Setting biaxial strain in the (0001) plane to reach a given band gap in W2TeSe3 (P3m1)

Target: band gap of W2TeSe3 (P3m1) at 0.42 eV ± 0.02 eV. Variable: biaxial strain in the (0001) plane. Method LDA, program GPAW. Input structures: relaxed with rev-vdW-DF2. Runs are available only at 0, +1, +2 and +3 %.

Run 1, at 0 %: 0.82 eV. Result of the first run is above the target. That run already sat at the limit of the range, so the search can only move one way. +1 % gives 0.77 eV.

Right direction, not far enough. Next at +2 %: 0.59 eV. A line through the last two results gives about +2.9 %. Nearest setting is +3 %, result 0.43 eV. The result is close enough to 0.42 eV. Search ends.